We searched for the biaxial strain in the (001) plane that brought the volume per atom of Mg3Zn5O8 (Pm) to 12.257 Å³, within 0.008 Å³, using PET-MAD-S 1.6 calculations performed with UPET 0.3.1. The grid of settings comprised -1, 0, +1 and +2 % only.

A first calculation was made at 0 % and gave 12.318 Å³.

The value obtained so far was too high. Since stretching a crystal usually gives it more volume, the next run used -1 %, which gave 12.255 Å³.

The value was within the tolerance, and the search was complete after two runs.

Interpolation between the runs placed exactly 12.257 Å³ at about -0.97 %.